**Adjustment of the volume per atom of BaHfInSi2 (Cmmm) by variation of the pressure**

The question is at which pressure the volume per atom of BaHfInSi2 (Cmmm) reaches 23.96 Å³, within 0.04 Å³. It is answered by PET-MAD-S 1.6 calculations in UPET. Only the settings 0, 0.5, 1 and 1.5 GPa can be used for the runs.

A first run at 0 GPa gives 24.05 Å³. It is known that pressure lowers the volume per atom. With the current value too high, the search was therefore moved to 1 GPa, which gave 23.66 Å³. With the target between the values at 0 GPa and 1 GPa, 0.5 GPa is chosen. This yields 23.85 Å³. A setting that meets the tolerance was not found. The results at 0 GPa and 0.5 GPa, which are neighbours among the available settings, lie on either side of 23.96 Å³, and the one at 0 GPa is closest, with 24.05 Å³. By linear interpolation, 23.96 Å³ would be reached at about 0.23 GPa.